A volume per atom of 10.083 Å³, with a tolerance of 0.600 Å³, is to be found among 10 crystals that contain lithium. Each candidate is calculated separately with r2SCAN in the unnamed plane-wave code.

The mean atomic mass is already known for every candidate and is listed below.

```
candidate    structure  mean atomic mass (u)
NaLiGa2Se4      C222_1                    61
LiSiNO          Pca2_1                    16
KNa2LiO2          I4mm                    21
Li2In2Ag           R3m                    70
LiAgAuSn         F-43m                   108
BaSrLi2Bi2       P-3m1                   109
LiNbO2        P6_3/mmc                    33
Li4MgBi3        I4/mmm                    85
Li2Al2TeSe3         C2                    54
Li7Sn2            Cmmm                    32
```

Since earlier results for crystals that contain lithium show that a larger volume per atom is mostly found together with a higher mean atomic mass, the candidates were chosen accordingly.

The first candidate is KNa2LiO2, for which a volume per atom of 16.082 Å³ is obtained. Too high a value is obtained, so the search moves to a lower mean atomic mass. LiSiNO, at 16 u, gives 9.767 Å³. This is therefore the crystal that was being looked for, with the target of 10.083 Å³ met within tolerance.